Which of 11 crystals that contain antimony has a mean nearest-neighbour distance of 2.5359 Å, within 0.0400 Å? The mean nearest-neighbour distance is calculated for one candidate at a time with PBE in VASP. For each candidate the mean atomic mass is known beforehand:

```
candidate,structure,mean atomic mass (u)
NiSb,P6_3/mmc,90
Al2SbP,P-4m2,52
AgSbO3,R-3,56
Al3B3Bi2SbAs3,Cm,73
Ag3Bi2SbTe6,P-3m1,136
AlGaIn4Sb6,Pm,107
AlGa6Sb7,R3m,93
TaBi2SbO8,Cmmm,71
Ca3SbN,Pm-3m,51
TlSbTe2,R-3m,145
B4SbAsP2,Cm,38
```

Earlier results for crystals that contain antimony show that those with a higher mean atomic mass mostly have a larger mean nearest-neighbour distance, which guides the choice of candidates. Starting with AgSbO3, the result is 2.0996 Å. Since the value is too low, AlGa6Sb7 follows, with its higher mean atomic mass of 93 u. The result is 2.6911 Å. From the last two results, a linear estimate gives a mean atomic mass of about 83 u. The closest candidate left is NiSb (90 u), which gives 2.5211 Å. This meets the target of 2.5359 Å within the tolerance, so the crystal is the one looked for.